Sheets that contain selenium: selection by band gap

Which of 8 sheets that contain selenium has a band gap of 2.34 eV, within 0.04 eV? To answer this, the band gap is calculated for one candidate at a time with HSE06+D3 in VASP. The following table lists the mean nearest-neighbour distance of each candidate, known from earlier calculations.

```
candidate          form  mean nearest-neighbour distance (Å)
Mo4Se7S        2 layers                               2.4642
Sb2Te2Se   single layer                               2.9026
HfSe2          4 layers                               2.6612
AsSe2          2 layers                               2.3634
Al2Se5         4 layers                               2.4040
SbSe2          2 layers                               2.4919
In2TeSe        2 layers                               2.7386
BiSe2          2 layers                               2.5566
```

For sheets that contain selenium, earlier results indicate that the band gap is mostly smaller where the mean nearest-neighbour distance is larger. This trend guides the choice.

Calculation begins with SbSe2, which gives 1.48 eV. A smaller mean nearest-neighbour distance is needed after this low result, and Al2Se5, at 2.4040 Å, is calculated next, giving 2.24 eV. A linear estimate puts the target at a mean nearest-neighbour distance of about 2.3924 Å. Of the remaining crystals, AsSe2 is nearest, at 2.3634 Å, and it yields 2.31 eV. Since its value falls within the tolerance, this crystal is the one sought.